Search over pressure for a target mean nearest-neighbour distance in Li2AgP (P6_3/mmc)

This search aimed to find the pressure that brings the mean nearest-neighbour distance of Li2AgP (P6_3/mmc) to 2.495 Å, within 0.004 Å. All runs used PBE in VASP 6.6.1. Runs were only possible at 0, 1.5, 3 and 4.5 GPa.

At 0 GPa, the first calculation gave 2.522 Å. Because pressure usually brings the atoms closer together and the last result was too high, the next setting followed directly: 3 GPa. Its run gave 2.473 Å. A straight line through the last two runs reached the target at about 1.7 GPa. The nearest available setting was 1.5 GPa, which gave 2.497 Å. It lay within the tolerance, and the search stopped there.

The table below lists every run in the order it was carried out.

| pressure (GPa) | mean nearest-neighbour distance (Å) |
|---|---|
| 0 | 2.522 |
| 3 | 2.473 |
| 1.5 | 2.497 |